**Searching crystals that contain scandium for a target formation energy**

We look for a formation energy of −0.42 eV/atom, within 0.10 eV/atom, among 14 crystals that contain scandium. Each candidate is calculated in turn with LDA in CP2K 2026.2. Here are the mean nearest-neighbour distances of all candidates, taken from earlier calculations.

```
candidate    structure  mean nearest-neighbour distance (Å)
ScInP2          P4/mmm                               2.6461
ScB7N8            Pmm2                               1.4866
Sc2AlN3          I-4m2                               1.9931
ScAl3O6             Cm                               1.8507
Sc2GaN3         I4/mmm                               2.1402
Sc2GaInO6           R3                               2.0055
ScGa2InO6        P-3m1                               1.9674
ScGaGe2Te5        P3m1                               2.7978
Sc2O3             C2/m                               2.0075
Sc2SnPbO6           R3                               2.0722
ScCuSn2O6         Amm2                               1.9729
Sc2Sb2Te3S3         Cm                               2.6683
ScInN2             R3m                               2.0870
Sc2Ge2O7          C2/c                               1.7841
```

Among crystals that contain scandium, a larger mean nearest-neighbour distance has mostly gone with a higher formation energy in earlier results. The search uses this to pick candidates. The search begins with Sc2O3, whose formation energy is −3.87 eV/atom. The value falls short, so the next choice is ScGaGe2Te5, with a larger mean nearest-neighbour distance of 2.7978 Å. It comes out at −0.42 eV/atom. So this crystal meets the target −0.42 eV/atom, and no further candidates need to be checked.